## Looking among crystals of two elements for one with the wanted minimum direct gap

Which of these 12 crystals of two elements has a minimum direct gap of 2.080 eV, within 0.300 eV? To find out, I calculate the minimum direct gap for one candidate at a time with LDA in Quantum ESPRESSO. The crystal structures were relaxed beforehand with a different method, PBEsol. For every candidate the mean atomic mass is already available, as shown in the following table.

| candidate | structure | mean atomic mass (u) |
|---|---|---|
| Si5Ge3 | P3m1 | 44.79 |
| SiO2 | P3_221 | 20.03 |
| Al4C3 | R-3m | 20.57 |
| CuBr | P6_3/mmc | 71.72 |
| BeO | rock salt | 12.51 |
| CdS | zinc blende | 72.23 |
| Sr2Si | Pnma | 67.78 |
| LiO | P6_3/mmc | 11.47 |
| AlH3 | Pnnm | 7.50 |
| BaS2 | I4/mmm | 67.15 |
| AlAs | Pa-3 | 50.95 |
| SiO2 | I4_1/amd | 20.03 |

Among crystals of two elements, a higher mean atomic mass has mostly gone with a smaller minimum direct gap in earlier results. That helped decide which candidate to try.

1. I started with BaS2, which gave 1.042 eV.
2. Since the result is below the target, I moved to a lower mean atomic mass and took AlAs (50.95 u), which gave 0.270 eV.
3. The result for AlAs did not follow the rule of thumb and moved away from the target. The mean atomic mass is clearly not the only thing that matters, so I kept going. Since the result is below the target, I moved to a lower mean atomic mass and took Si5Ge3 (44.79 u), which gave 0.436 eV.
4. That is too low, so the next candidate has a lower mean atomic mass: Al4C3, with 20.57 u. It gave 1.996 eV.

Since that is close enough to 2.080 eV, this crystal is the one the search was meant to find, and the search ends after four runs.